This section asks what biaxial strain in the (0001) plane brings the mean nearest-neighbour distance of VSn4SeS9 (P3m1) to 2.5236 Å. A tolerance of 0.0020 Å applies, and the calculations use PBE+D3(BJ) in VASP. No settings other than -2.4, -1.2, 0, +1.2 and +2.4 % can be run.

Starting at 0 %, the calculation returns 2.5452 Å.

Because stretching a crystal usually moves its atoms apart, the search can respond to a value that is too high in a definite way. It continues with -2.4 %. That run gives 2.5234 Å.

This meets the target of 2.5236 Å within the tolerance. Two runs were needed in total.

The exact target of 2.5236 Å would correspond to about -2.38 %, by interpolation between the runs.